Finding which of the 9 crystals that contain carbon has a linear thermal expansion coefficient at 300 K of 5.79 ×10⁻⁶/K, within 0.04 ×10⁻⁶/K, meant calculating the candidates one after the other, which I did with PBEsol in VASP 6.6.1.

The following table gives the formation energy of all the candidates, as found in earlier calculations.

| candidate | formation energy (eV/atom) |
|---|---|
| ZrMoC2 (P-6m2) | -0.467 |
| Zr2CN (R-3m) | -1.494 |
| HfTaC2 (R-3m) | -0.898 |
| HfTa3C4 (P4/mmm) | -0.771 |
| SiSn3C4 (P-43m) | 0.556 |
| CaMgC2O6 (R-3) | -2.257 |
| ZrHf2C3 (I4/mmm) | -0.997 |
| HfTaC2 (P4/mmm) | -0.873 |
| VMoC2 (P-3m1) | -0.139 |

Since earlier results for crystals that contain carbon show that a higher formation energy mostly comes with a smaller linear thermal expansion coefficient at 300 K, I let this guide the choice.

For HfTaC2 (P4/mmm), the first one I calculated, the result was 5.36 ×10⁻⁶/K.

Since the result was below the target, I moved to ZrHf2C3, with a lower formation energy of -0.997 eV/atom, and got 5.30 ×10⁻⁶/K.

Against expectation, the value for ZrHf2C3 drifted away from the target, a sign that the formation energy is not all that matters. I went on searching. Being too low, the result pointed to a crystal with a lower formation energy. That was Zr2CN, at -1.494 eV/atom, with a result of 5.78 ×10⁻⁶/K.

This is therefore the crystal the search was meant to find, reached after three runs.